We look for an entropy at 298 K of 31.9 J/(K·mol of atoms), to within 0.4 J/(K·mol of atoms), among 8 crystals that contain iridium, calculating the candidates one by one with r2SCAN in VASP 6.6.1. The following table summarises what earlier calculations tell us about the volume per atom of each candidate.

| candidate | volume per atom (Å³) |
|---|---|
| PtIrSi (half-Heusler) | 14.977 |
| NiIrSi4 (P4/mmm) | 14.123 |
| IrSbS (P2_13) | 18.675 |
| Ni3IrSi8 (Pm-3m) | 13.530 |
| NiIr3Si8 (Pm-3m) | 14.662 |
| Co3IrSi4 (R3) | 11.323 |
| IrSbTe (P2_13) | 22.334 |
| IrSbSe (P2_13) | 20.149 |

For crystals that contain iridium, earlier results suggest that the entropy at 298 K is mostly higher where the volume per atom is larger. We let this guide the search.

Our first choice is Ni3IrSi8. Its entropy at 298 K is 21.4 J/(K·mol of atoms).

To bring the result up, we choose IrSbTe, whose volume per atom is larger at 22.334 Å³. The calculation gives 34.2 J/(K·mol of atoms).

A straight line through the last two results puts the target at a volume per atom of about 20.752 Å³. Of the candidates left, IrSbSe comes nearest (20.149 Å³), and it gives 31.8 J/(K·mol of atoms).

Its value matches the target of 31.9 J/(K·mol of atoms) within the tolerance, so this is the crystal the search was meant to find.